At which biaxial strain in the (0001) plane does the c-axis lattice thermal conductivity at 300 K of SiO2 (P3_121) reach 11.62 W/(m K), within 0.10 W/(m K)? Calculations with PET-OMat-S+D3(BJ) in UPET answer this. Runs can be made at -0.5, 0, +0.5 and +1 % only.

The first run is made at 0 %. The result is 12.41 W/(m K). The value is above the target. The direction is not yet known, so a second run follows at +1 %. The result is 10.65 W/(m K).

By a linear estimate, the target lies at about +0.45 %. The run is made at +0.5 %, the nearest possible setting. It yields 11.63 W/(m K). This is close enough to the target. The search took three runs in all.